Dependence of the volume per atom of GeSn (R-3m) on the biaxial strain in the (11-20) plane

This section determines the biaxial strain in the (11-20) plane that brings the volume per atom of GeSn (R-3m) to 27.560 Å³, to within 0.080 Å³, using r2SCAN as implemented in VASP 6.6.1. Calculations are available only at the settings -4.5, -3, -1.5 and 0 %.

The first run, at -3 %, gives 28.081 Å³. The value so far is too high. Since stretching a crystal usually gives it more volume, the next run used -4.5 %, which gave 27.602 Å³. Since this value is within the tolerance of the target value, no further runs are needed.